### How the biaxial strain in the (001) plane can be chosen to give Si2GeSnO8 (C2) a required volume per atom

This section shows how the biaxial strain in the (001) plane needed for a volume per atom of 16.0 Å³ in Si2GeSnO8 (C2) can be found by calculation. We accept a deviation of 0.1 Å³ and use PBEsol in VASP. The calculations can be carried out only at the following settings: 0, +1.2, +2.4 and +3.6 %.

At 0 %, the calculated value is 15.4 Å³. The value so far is too low. We know that stretching a crystal usually gives it more volume, so the next setting to try is +2.4 %. It gives 16.0 Å³. This lies within the tolerance, and we stop the search at this point.